There are 15 crystals of space group Pm-3m to choose from, and the aim is a mean nearest-neighbour distance of 2.87 Å, within 0.05 Å. Each candidate's mean nearest-neighbour distance is computed separately at the PBEsol level in VASP. The candidates, together with their mean atomic mass, already known, are set out below.

| candidate | mean atomic mass (u) |
|---|---|
| Na4I3Cl | 63.5 |
| Ag4BrCl3 | 77.2 |
| Mg8Ge3Pb | 51.6 |
| MgPb3S4 | 96.8 |
| Mn3GaN | 49.7 |
| K4I3Cl | 71.6 |
| SrSn3Te4 | 119.3 |
| Mg3ZnSeS3 | 39.2 |
| CdNi3O4 | 44.1 |
| Sr3VO4 | 47.2 |
| Mn3CuN | 48.5 |
| Ca3PbO | 68.7 |
| Y3GaP4 | 57.5 |
| ZrNb3C4 | 52.2 |
| Ca3AsBr3 | 62.1 |

Among crystals of space group Pm-3m, a higher mean atomic mass has generally gone together with a larger mean nearest-neighbour distance in earlier results. The search makes use of this.

1. Starting with Mg3ZnSeS3, one obtains a mean nearest-neighbour distance of 2.61 Å.
2. Being too low, the result points towards a higher mean atomic mass. The choice falls on ZrNb3C4 (52.2 u), which gives 2.25 Å.
3. The calculation for ZrNb3C4 runs counter to the rule of thumb and takes the result further from the target. Clearly, the mean atomic mass is not the whole story, and the search continues. As the result falls short of the target, the next candidate should have a higher mean atomic mass. Ag4BrCl3, with 77.2 u, yields 2.75 Å.
4. To raise the result, a candidate with a higher mean atomic mass is needed, and MgPb3S4 (96.8 u) is calculated next, giving 2.89 Å.

This is the crystal that was sought, and the search ends after four runs.